The mean nearest-neighbour distance of ZnSnO3 (R32) should come to 2.0150 Å, within 0.0020 Å. Runs with PBEsol in VASP search for the pressure that gives it. Settings are limited to 0, 5, 10 and 15 GPa.

The search starts at 10 GPa, which gives 2.0005 Å. The current result is too low. This points to 0 GPa, because pressure usually brings the atoms closer together, and the run at 0 GPa gives 2.0327 Å. A straight line through the two latest runs hits the target at about 5.5 GPa. At 5 GPa, the nearest available setting, the result is 2.0158 Å. With this result inside the tolerance, the search is complete.

For reference, here are all runs described above, in the order they were made:

| pressure (GPa) | mean nearest-neighbour distance (Å) |
|---|---|
| 10 | 2.0005 |
| 0 | 2.0327 |
| 5 | 2.0158 |